This page tracks a search: what biaxial strain in the (010) plane brings the density of WMoN2 (Imm2) to 12.810 g/cm³, to within 0.030 g/cm³? The calculations use PET-OMAD-S in UPET 0.3.1. We pick the answer from -1.6, -0.8, 0, +0.8 and +1.6 %, because those are the only settings we can run.

Our first run uses 0 % and returns 12.922 g/cm³. So far the result is too high. We know that stretching a crystal usually lowers its density, so the next run uses +1.6 % and gives 12.662 g/cm³. A straight line through the last two runs reaches the target at about +0.69 %. The nearest available setting is +0.8 %, which gives 12.789 g/cm³. This lies within the tolerance, so the search stops here after three runs.